**Search over number of layers for a target ionisation energy in MoSe2 (P6_3/mmc)**

We run GPAW with PBE at several values of the number of layers until the ionisation energy of MoSe2 (P6_3/mmc) lies within 0.020 eV of 5.284 eV. We take the crystal structures as relaxed with PBE+D3(BJ) and do not relax them again. We restrict the calculations to the settings 1, 2, 3 and 5 layers, since the setup admits no others.

At 5 layers, the first calculation yields 4.965 eV.

The first run uses the outermost setting and returns a value that is too low, so every remaining candidate lies on one side of it. The next run uses 3 layers and gives 5.007 eV.

Not far enough yet. The next run goes on to 2 layers and returns 5.081 eV.

The value moves toward the target but falls short, so we go further, to 1 layer, and obtain 5.274 eV.

This is close enough to the target of 5.284 eV, and the protocol ends after four runs.